# Band gap of K2CO3 (P6_3/mmc) against strain along [0001] under uniaxial stress, aiming for a target value

For K2CO3 (P6_3/mmc), at which strain along [0001] under uniaxial stress does the band gap come to 3.28 eV within 0.01 eV? This is settled by PBE calculations in VASP. The set-up allows -3, -1.5, 0, +1.5 and +3 % only, so any answer has to come from one of these.

The first run, at +3 %, gives 3.17 eV. Value too low on the first run, at the limit of the range. With only one side left to try, 0 % is the obvious next step. It returns 3.30 eV.

Between 0 % and +3 % the value passes the target, so +1.5 % is tried next. Result: 3.24 eV. Neither 0 % nor +1.5 % is close enough, although 3.28 eV lies between their results and no setting exists in between. The nearer of the two is 0 %, at 3.30 eV. A linear estimate gives roughly +0.5 % for the target.